The task: find, among 9 crystals of space group Im-3m, a crystal whose shear modulus comes within 3.00 GPa of 94.08 GPa. UPET computes one candidate after the other with PET-OMat-S.

Earlier calculations already give the mean nearest-neighbour distance of each candidate, listed below.

| candidate | mean nearest-neighbour distance (Å) |
|---|---|
| Ti4Ir7Ge6 | 2.596 |
| SeS3 | 2.653 |
| Zr4Ir7Ge6 | 2.650 |
| Al12Cu3Pt | 2.750 |
| CoW7 | 2.727 |
| Al4RhRu3 | 2.600 |
| Li4Mg3Bi | 2.984 |
| Cs4Cd3PbBr12 | 3.048 |
| Ta5W3 | 2.825 |

Among crystals of space group Im-3m, a larger mean nearest-neighbour distance mostly goes with a lower shear modulus, according to earlier results. The search uses this to pick its next candidate.

The first candidate is Ta5W3, and its shear modulus comes out at 49.92 GPa. The result falls short. The next candidate, SeS3, has a smaller mean nearest-neighbour distance of 2.653 Å and yields 19.68 GPa. Against expectation, SeS3 takes the result further from the target. The mean nearest-neighbour distance clearly does not settle everything, and the search goes on. Since the value lies below the target, we choose Al4RhRu3 for its smaller mean nearest-neighbour distance, 2.600 Å. Its result is 100.03 GPa. Too high. We turn to Zr4Ir7Ge6, whose mean nearest-neighbour distance is larger at 2.650 Å, and obtain 93.00 GPa. This is the crystal the search is after, found after four runs.